We look for a crystal among 10 crystals that contain aluminium with a bulk modulus of 72.65 GPa. A deviation of up to 5.00 GPa is accepted. Each candidate is calculated separately with SIESTA at the PBE+D3 level.

For each candidate, the formation energy is known from earlier calculations. The table lists these values.

| candidate | structure | formation energy (eV/atom) |
|---|---|---|
| AlGa2InO6 | R3 | -2.057 |
| Al3InSb2As2 | Cmm2 | -0.266 |
| Al2GaIn2Sb5 | R3m | -0.137 |
| MgZnAl4O8 | F-43m | -2.911 |
| AlGa2InSb4 | P3m1 | -0.133 |
| Al3As2P | Imm2 | -0.555 |
| Al3GaSb4 | P-43m | -0.176 |
| Al5As3P2 | R3m | -0.558 |
| AlGa3Sb4 | P-43m | -0.171 |
| AlGaIn2Sb4 | Cm | -0.132 |

The choice is guided by earlier results for crystals that contain aluminium. They show that a higher formation energy mostly comes with a lower bulk modulus.

The first candidate is AlGaIn2Sb4. Its bulk modulus comes out as 45.94 GPa. The value falls short. Al5As3P2 has a lower formation energy, namely -0.558 eV/atom. We calculate it and get 75.75 GPa. The result is close enough to the target. So this crystal is the one we wanted.